Dependence of the lattice parameter c of NbAlAs2Cl2 (P2/m) on pressure

The question addressed here is at which pressure the lattice parameter c of NbAlAs2Cl2 (P2/m) comes to 6.611 Å within 0.010 Å. Calculations with PBE+D3(BJ) in VASP provide the answer. Calculations are available only at the settings 0, 2, 4 and 8 GPa.

The opening run is made at 0 GPa and gives 6.649 Å. Physical reasoning fixes the next step. The present value is too high, and pressure usually shortens the lattice parameters, so the search continues with 4 GPa, giving 6.543 Å. A straight line through the last two runs reaches the target at about 1.4 GPa. The nearest available setting is 2 GPa, which gives 6.590 Å. No available setting meets the target within the tolerance. The target of 6.611 Å lies between the results for the neighbouring settings 0 GPa and 2 GPa, but neither result is close enough. The nearest is 2 GPa, with 6.590 Å, and a linear interpolation between the two reaches the target at about 1.3 GPa.